**Finding the pressure that gives ReO3 (ReO3 type) a chosen change in volume per atom**

The question is this. At what pressure does the change in volume per atom of ReO3 (ReO3 type) reach -6.4 %, within 0.2 %? We answer it with PBEsol calculations in GPAW 26.7.0. The available settings are 5, 10, 15 and 20 GPa. No others can be run.

Run one, at 10 GPa, returns -3.5 %.
The result lies above the target, and one run gives no direction. So we also run at 20 GPa, which gives -6.5 %.
The result falls within the tolerance. No further runs are needed.
To hit -6.4 % exactly, one would need about 19.67 GPa, by interpolation between the runs.